Calculations with MACE-MPA-0 in MACE are used to find the strain along [100] under uniaxial stress at which GaIn3Pt2 (P-4m2) has a transverse strain of 0.8 %, to within 0.1 %. No settings other than -2, -1, +1 and +2 % were considered in the runs.

The search is started at +1 %, which gives −0.4 %. So far the value is too low. −1 % is tried next, since a crystal that is stretched in one direction usually shrinks across it. It gives 0.4 %.

The target is estimated at about −2.0 % by a straight line through the last two points. A run at −2 %, the nearest available setting, gives 0.8 %. This is within the tolerance, and the search is ended.